Tuning the volume per atom of BaZr2SnO6 (Pmm2) by biaxial strain in the (010) plane

For BaZr2SnO6 (Pmm2), we need the biaxial strain in the (010) plane at which its volume per atom comes to 14.85 Å³ within 0.03 Å³. We find it with PBE runs in Quantum ESPRESSO. Runs can only be done at -3.6, -2.4, -1.2 and 0 %.

The first run, at -3.6 %, gives 14.43 Å³. The value so far is too low. Since stretching a crystal usually gives it more volume, the next run uses -2.4 %, which gives 14.63 Å³. From a straight line through the two latest results, the target should lie near -1.1 %. The closest setting, -1.2 %, gives 14.86 Å³. This lies within the tolerance of the target, so the search ends after three runs.